The task is to identify which of 13 crystals that contain copper has a mean nearest-neighbour distance of 2.022 Å, within 0.030 Å. The mean nearest-neighbour distance is calculated for one candidate at a time with HSE12s in the unnamed plane-wave code. For all candidates, the mean atomic mass is available in advance, as given in the following table.

| candidate | structure | mean atomic mass (u) |
|---|---|---|
| SrCu2O3 | Cmmm | 43.78 |
| Cu4PdSn | C2 | 79.89 |
| Ga2Cu2Te3S | C2 | 85.17 |
| Cu2ZnSnS4 | I-4 | 54.93 |
| In8CoCuPd2 | I4/mmm | 104.49 |
| Cu3AsSe3S | R3m | 66.82 |
| Cu4AgSn | C2 | 80.13 |
| In4CuPd | P4/mmm | 104.87 |
| Cu4SiGeTe6 | Cm | 93.37 |
| Cu2GeSe3 | Imm2 | 72.77 |
| GaCu7 | Fm-3m | 64.32 |
| Cu4AuSn | C2 | 94.98 |
| AlGaCu2O4 | R-3m | 35.97 |

Among crystals that contain copper, a higher mean atomic mass has in earlier results mostly gone with a larger mean nearest-neighbour distance. The choice of candidates is guided accordingly.

The first candidate is Cu4AgSn, whose mean nearest-neighbour distance comes out as 2.642 Å. Since the result exceeds the target, the next candidate should have a lower mean atomic mass. This is AlGaCu2O4 (35.97 u), which gives 1.874 Å. A straight line through the last two results puts the target at a mean atomic mass of about 44.48 u. Of the remaining candidates, SrCu2O3 comes nearest (43.78 u), and it gives 2.003 Å. The crystal sought has thus been found after three runs.